Which strain along [001] under uniaxial stress gives AlAgSe2 (I-42d) a uniaxial stress of -0.15 GPa? A deviation of up to 0.03 GPa is accepted. The uniaxial stress is calculated with PBEsol in VASP. Calculations can be done for -1, -0.5, +0.5 and +1 % and for no other setting.

The first run, at +0.5 %, gives 0.15 GPa. So far the result is too high. We know that more stretching needs more tensile stress. That points to -1 %, which gives -0.29 GPa.

The linear estimate from the last two runs is about -0.52 %. We take -0.5 %, the nearest available, and obtain -0.15 GPa. That is within the tolerance, so no further run is needed. Total: three runs.